Search for a target maximum zone-centre phonon frequency without LO shift among crystals that contain aluminium

The aim is to find which of 11 crystals that contain aluminium has a maximum zone-centre phonon frequency without LO shift of 362 cm⁻¹, within 10 cm⁻¹. The maximum zone-centre phonon frequency without LO shift is calculated for one candidate at a time with PBEsol in VASP.

The table below lists the volume per atom of each candidate as obtained in earlier calculations.

```
candidate,structure,volume per atom (Å³)
Al5GaSb6,P-4m2,29.220
AlFeRe2,Pmmm,13.351
AlIn2SbAs2,I-4m2,28.234
NbAlRhRu,P4mm,14.330
TiAl2W,Cmmm,15.257
AlInTe2,Pnma,30.351
Li2AlGaO4,C2/m,8.462
Al3BAs2P2,Pm,19.079
Al2Ga2InAs5,Imm2,23.816
Sc4AlGaN6,C2/m,10.500
Al3Ag,R-3m,16.262
```

The choice was guided by a trend found in earlier results for crystals that contain aluminium: where the volume per atom is larger, the maximum zone-centre phonon frequency without LO shift is mostly lower. The search begins with AlFeRe2, which gives 373 cm⁻¹. The result lies above the target, so TiAl2W, whose volume per atom is larger at 15.257 Å³, is calculated next. It yields 363 cm⁻¹. This crystal is therefore the one sought.